I want to know at which biaxial strain in the (0001) plane the strain normal to the plane of MgTi4O8 (R-3m) comes to 0.5 %, within 0.1 %. To find out, I run MACE-MPA-0 calculations in MACE 0.3.16. For this question, I am limited to -1.6, -0.8, +0.8 and +1.6 %.

I begin at -1.6 %, which gives 1.1 %. My result is too high at this point. Since a crystal that is stretched in a plane usually gets thinner across it, the next setting should be +0.8 %. It gives -0.5 %. A straight line through the last two runs reaches the target at about -0.70 %. The nearest setting available is -0.8 %, which gives 0.5 %. That meets the tolerance, and the search is complete.